Locating the pressure at which Al3Ga3Bi2Sb3As (Cm) reaches a target change in volume per atom

The question here is at which pressure the change in volume per atom of Al3Ga3Bi2Sb3As (Cm) reaches −7.5 %, within 0.3 %. We answer it with PET-MAD-S 1.6 calculations in UPET 0.3.1. The choice is limited to 1.5, 3, 4.5 and 6 GPa. Runs at other settings are not possible.

The search begins at 3 GPa, with a result of −5.2 %. The result lies above the target, but a single run says nothing about the direction. A second run at 1.5 GPa gives −2.8 %. A linear estimate from the last two runs puts the target near 4.4 GPa. We run at 4.5 GPa, the closest setting available, and get −7.3 %. That is close enough to the target of −7.5 %, and the search stops after three runs.